### Selecting among crystals that contain nitrogen by their maximum atomic spin moment

Among 11 crystals that contain nitrogen, we look for one with a maximum atomic spin moment of 3.9 μB, within 0.1 μB, calculating the maximum atomic spin moment with LDA in SIESTA 5.4.2 for one candidate at a time. The crystal structures had been relaxed with PBE before these calculations. Earlier calculations give the density of states near the Fermi level for every candidate, as summarised in the following table.

```
candidate    structure  DOS within 0.2 eV of the Fermi level (states/eV per atom)
HfTiCrN3          P3m1                                                        0.4
TiWCN             P3m1                                                        0.6
CoCu3N             R3m                                                        0.7
TiCrMoN3          P3m1                                                        0.5
Sc2Mn2N3Cl3      P-6m2                                                        0.2
Zr2HfVN4          P4mm                                                        0.5
Ti2TaCN2          P3m1                                                        0.8
CoNi3N             R3m                                                        1.1
Ti4CrN5           R-3m                                                        0.5
Ti2CrN3         I4/mmm                                                        0.4
V2CrN3            Immm                                                        0.8
```

Earlier work on crystals that contain nitrogen shows that their density of states near the Fermi level and maximum atomic spin moment mostly move in opposite directions: a higher density of states near the Fermi level tends to mean a smaller maximum atomic spin moment. This informs our choice.

We begin with Ti4CrN5, whose maximum atomic spin moment comes out at 2.0 μB. Being below the target, this calls for a candidate with a lower density of states near the Fermi level. Sc2Mn2N3Cl3, at 0.2 states/eV per atom, gives 3.9 μB. This is close enough to 3.9 μB to satisfy the tolerance, and we take this crystal as the result.